For Mg2PtPb (P6_3/mmc), the pressure was sought at which the lattice parameter a equals 4.748 Å to within 0.002 Å, using UPET with PET-OMat-S. No settings other than 0, 0.5, 1 and 2 GPa are accessible in the calculations.

The search was started at 0 GPa, where a value of 4.793 Å was obtained. It is known that pressure usually shortens the lattice parameters. Because the current value is too high, 1 GPa was chosen next, and it yielded 4.770 Å. A straight line through the last two runs reaches the target at about 1.96 GPa. The nearest available setting, 2 GPa, gave 4.749 Å. This is within the tolerance of the target, and the search was ended after three runs.